Calculations with PBEsol in Quantum ESPRESSO were used to find the pressure at which SiO2 (rutile) has a density of 4.285 g/cm³, within 0.010 g/cm³. Calculations are available only at 0, 4, 8 and 16 GPa.

The starting point was 0 GPa, which gave 4.229 g/cm³. So far the result is too low. It is known that pressure raises the density. The search therefore moves to 4 GPa. There the value is 4.286 g/cm³.

This lies within the tolerance of the target value. No further runs are needed. From interpolation between the runs, exactly 4.285 g/cm³ corresponds to about 3.93 GPa.